Among 9 crystals of space group P-43m that contain arsenic, we look for a density of 5.632 g/cm³ within 0.080 g/cm³. Candidates are run one after another, with PBEsol in Quantum ESPRESSO. Known values of the mean atomic mass for the candidates:

```
candidate  mean atomic mass (u)
GaIn3As4                     89
Ga4SbAs3                     78
Al3InAs4                     62
Al4AsP3                      34
Al4SbAs3                     57
In4Sb3As                    112
Ga4BiAs3                     89
B4Sb3As                      60
B4SbAs3                      49
```

Earlier results show a trend for crystals of space group P-43m that contain arsenic. A higher mean atomic mass usually comes with a higher density. We choose candidates with this in mind. The search begins with B4SbAs3. The result is 5.516 g/cm³. Too low. Next is Al4SbAs3, whose mean atomic mass is higher, at 57 u. The result is 3.870 g/cm³. Al4SbAs3 does not follow the rule of thumb and lands further off. The mean atomic mass is not the whole story. We go on. Since the result is too low, the next candidate has a higher mean atomic mass: GaIn3As4, at 89 u, giving 5.535 g/cm³. Since the result is too low, the next candidate has a higher mean atomic mass: In4Sb3As, at 112 u, giving 5.677 g/cm³. That is the crystal we were after. The search ends.